A worked example: screening crystals that contain chlorine by density

The task is to pick, from 11 crystals that contain chlorine, a crystal whose density is 2.33 g/cm³, give or take 0.07 g/cm³. Each candidate is calculated in turn with PBE, using VASP. The following table gives the mean atomic mass of each candidate. These values are known before the search begins.

| candidate | structure | mean atomic mass (u) |
|---|---|---|
| K3ICl2 | P-6m2 | 52.52 |
| Mg4Cd2P2ICl5 | I4/mmm | 49.15 |
| Cs2RbLaCl6 | Fm-3m | 70.29 |
| CsPbCl3 | I4/mcm | 89.29 |
| NaClO4 | Cmcm | 20.41 |
| Li5NCl2 | P2/m | 14.95 |
| GaHgS2Cl | P2/m | 73.98 |
| Cs2Ge2I3Cl3 | P-4m2 | 89.81 |
| TiBrCl | Fddd | 54.41 |
| Mg2CdPCl3 | P4/mmm | 42.62 |
| K2AgSbCl6 | Fm-3m | 52.05 |

Among crystals that contain chlorine, a higher mean atomic mass mostly goes together with a higher density, as earlier results show. This gives us a useful hint for choosing the next candidate.

We start with Cs2RbLaCl6, whose density comes out as 2.81 g/cm³. The result is above the target. Moving to a lower mean atomic mass leads to TiBrCl, whose mean atomic mass is 54.41 u. The calculation gives 3.99 g/cm³. With TiBrCl, the value went the wrong way, even though the rule of thumb suggested otherwise. This shows that the mean atomic mass alone does not decide the result. The search goes on. To bring the value down, a crystal with a lower mean atomic mass is needed. Li5NCl2, with a mean atomic mass of 14.95 u, gives 1.76 g/cm³. The last two results define a straight line, and that line meets the target at a mean atomic mass of about 25.04 u. Of the remaining candidates, NaClO4, with 20.41 u, is the best match. It gives 2.38 g/cm³. This lies close enough to 2.33 g/cm³, so the search ends with this crystal after four runs.